**Finding a crystal of a chosen bulk modulus among crystals that contain antimony**

Target: a bulk modulus of 118.6 GPa, within 3.0 GPa, among 11 crystals that contain antimony. Each candidate is calculated in turn with PET-OMAD-S in UPET 0.3.1. Values of volume per atom from earlier calculations are given for each candidate in the table below.

```
candidate     structure  volume per atom (Å³)
Ga4SbN3           P-43m                  15.0
In6SbAs3P2           Cm                  28.2
Al10Sb3As2P5         Pm                  23.3
InSb7             Im-3m                  25.9
In4SbP3           P-43m                  27.5
Ga3In4BSb8         P3m1                  29.9
Ga4Sb3P           P-43m                  26.2
GaInSbN            Pmm2                  20.9
Al4SbAs2P          Pmm2                  23.6
ZnSiSb2             R3m                  27.3
Nb6BiSb            Pm-3                  18.3
```

The choice was guided by earlier results for crystals that contain antimony: where the volume per atom is larger, the bulk modulus is mostly lower.

GaInSbN is calculated first. Its bulk modulus comes out as 67.8 GPa.

The value lies below the target. A smaller volume per atom is therefore sought, and Ga4SbN3, at 15.0 Å³, gives 117.0 GPa.

This crystal meets the target. The search was completed in two runs.